Using HSE06@PBE in GPAW, we search for the strain along [0001] under uniaxial stress at which the minimum direct gap of NaHF2 (R-3m) equals 9.042 eV, give or take 0.010 eV. The geometries used here come from an earlier relaxation with PBEsol. Calculations are available only at -3.6, -2.4, -1.2 and 0 %, so the answer has to be one of these settings.

Starting at 0 %, we find 9.091 eV. Too high at the outermost setting: the remaining candidates all lie on one side. Moving to -2.4 %, we obtain 9.010 eV. From a straight line through the two latest points, the target should lie at roughly -1.5 %. A run at -1.2 %, the nearest setting to this, yields 9.066 eV. No available setting meets the tolerance. The neighbouring settings -2.4 % and -1.2 % bracket 9.042 eV, yet both miss it. -1.2 % comes closest, with 9.066 eV, and linear interpolation puts the target at roughly -1.7 %.